Question: which of 10 crystals with the hcp structure has a transverse speed of sound of 3.855 km/s, within 0.070 km/s? The transverse speed of sound is calculated with PET-OMat-S in UPET 0.3.1, one candidate at a time.

The volume per atom of every candidate is known from earlier calculations and listed below.

| candidate | volume per atom (Å³) |
|---|---|
| Ru | 13.770 |
| Zr | 23.401 |
| Cu | 11.807 |
| Rb | 91.183 |
| Li | 20.110 |
| Al | 16.511 |
| Sc | 24.671 |
| Os | 14.360 |
| Be | 7.837 |
| Ni | 10.813 |

For crystals with the hcp structure, earlier results suggest that the transverse speed of sound is mostly lower where the volume per atom is larger, so the choice follows the volume per atom.

The search starts with Al, which gives 2.244 km/s.

Since the result falls short of the target, the next candidate is chosen with a smaller volume per atom. This is Be, with a volume per atom of 7.837 Å³, and its calculation yields 8.155 km/s.

A straight line through the two latest results reaches the target at a volume per atom of about 14.147 Å³. Next is Os, the closest left at 14.360 Å³, giving 3.308 km/s.

The linear estimate from the last two results is a volume per atom of about 13.624 Å³. The closest remaining candidate is Ru, at 13.770 Å³: 3.810 km/s.

This crystal is the one the search was looking for.